Among 12 crystals that contain tellurium, we look for a density of 5.57 g/cm³ within 0.07 g/cm³, calculating one candidate after another with MACE-MPA-0+D3(BJ) in MACE. For every candidate, the mean atomic mass is known beforehand and given below.

```
candidate	mean atomic mass (u)
BiSbTe2Se (P2/m)	133
Mg2TeSe (R-3m)	64
W3MoTe8 (Pmm2)	139
Bi2Sb2Te3Se3 (Pm)	128
Al2TeO6 (P4_2/mnm)	31
Zn2TeSe (P-4m2)	84
Cd2TeSe (P3m1)	108
Zn3CdTe2Se2 (Pm)	90
Bi2Sb2Te3S3 (Cm)	114
Bi3Sb3Te6Se2S (Cm)	130
CdHgTeSe (R3m)	130
MgCu2GeTe4 (I-4)	92
```

In earlier results for crystals that contain tellurium, the mean atomic mass and the density mostly rose together, with a higher mean atomic mass matching a higher density. This informs which candidate comes next.

The first result, for Al2TeO6, is 5.24 g/cm³. This is too low, so the next candidate has a higher mean atomic mass: Mg2TeSe, with 64 u. It gives 4.71 g/cm³. Against the rule of thumb, Mg2TeSe took the value further from the target. The mean atomic mass alone does not decide the outcome, and we go on. Since the value is below the target, we turn to Zn2TeSe, with a higher mean atomic mass of 84 u. It returns 5.46 g/cm³. A linear estimate from the last two results gives a mean atomic mass of about 87 u. The closest remaining candidate is Zn3CdTe2Se2, at 90 u, which yields 5.57 g/cm³. With this, the crystal that was looked for is found.